Which pressure brings the change in volume per atom of ZnCo3NiCu3 (P-6m2) to -1.033 %? We accept anything within 0.100 %. To find out, we run PBEsol in VASP. There are runs at 2, 4, 6 and 8 GPa. Those are the only settings we can use.

At 8 GPa, the first run gives -3.756 %. At the extreme setting used first, the computed value is too low. The remaining settings lie on a single side, and 6 GPa is taken next. It gives -2.892 %.

Draw a straight line through the last two runs. It hits the target at about 1.7 GPa. The nearest setting we can use is 2 GPa, and it gives -1.020 %. That is close enough to the target. The search took three runs.